### Finding the pressure that gives WMoN2 (P-6m2) a target mean nearest-neighbour distance

For WMoN2 (P-6m2), the pressure is varied until the mean nearest-neighbour distance comes to 2.167 Å within 0.002 Å. Runs use VASP 6.6.1 with r2SCAN. Each run must use one of the following settings: 0, 5, 10 and 20 GPa.

A first run at 10 GPa yields 2.161 Å. The current value is too low. Since pressure usually brings the atoms closer together, the next run uses 0 GPa, which gives 2.176 Å. The last two runs give a linear estimate of about 6.0 GPa, so the next run is at 5 GPa, the nearest available setting. It gives 2.168 Å. The result lies within the tolerance of the target, and the search stops after three runs.